Target: a mean nearest-neighbour distance of 2.59 Å ± 0.01 Å for Cd2BrCl3 (P3m1). Runs with PBE+D3(BJ) in the unnamed code vary the share of Cd replaced by Zn until the target is met. Runs are possible only at 0, 25, 50, 75 and 100 %.

The first run, at 100 %, gives 2.50 Å.

The first run sits at an end of the available range, and its value is too low. This leaves settings on one side only. The next run uses 75 % and gives 2.55 Å.

The last two runs, joined by a straight line, point to about 55 %. The next run, at 50 %, the nearest available setting, gives 2.59 Å.

This lies within the tolerance, so the search ends after three runs.